The biaxial strain in the (001) plane at which Au4PbBi (F-43m) reaches a given volume per atom

For Au4PbBi (F-43m), the question is which biaxial strain in the (001) plane brings the volume per atom to 22.269 Å³, within 0.010 Å³. Runs with PBE in GPAW settle it. For this question the available settings are -1.6, -0.8, 0, +0.8 and +1.6 %, and the answer must be drawn from among them.

A first calculation at 0 % yields 22.323 Å³. It helps here to recall that stretching a crystal usually gives it more volume. The value obtained so far is too high, so the next run uses -0.8 %, on the side this indicates, and yields 22.275 Å³. This lies within the tolerance of the target, so the search ends after two runs.